Finding the biaxial strain in the (001) plane at which Sc3CoC4 (Immm) reaches a target mean nearest-neighbour distance

We want a mean nearest-neighbour distance of 1.873 Å for Sc3CoC4 (Immm), within 0.001 Å. The setting to change is the biaxial strain in the (001) plane. All runs are PBE calculations in GPAW 26.7.0. The available settings are -2, -1, 0, +1 and +2 %. Runs at any other setting are not possible.

The first setting is +2 %. It gives 1.878 Å. The last run gives a value that is too high. The next setting follows from the fact that stretching a crystal usually moves its atoms apart. It is +1 %, and it gives 1.875 Å.

The linear estimate from the last two runs is about +0.3 %. The closest setting we can use is 0 %. There the result is 1.873 Å. This meets the target. The search is over after three runs.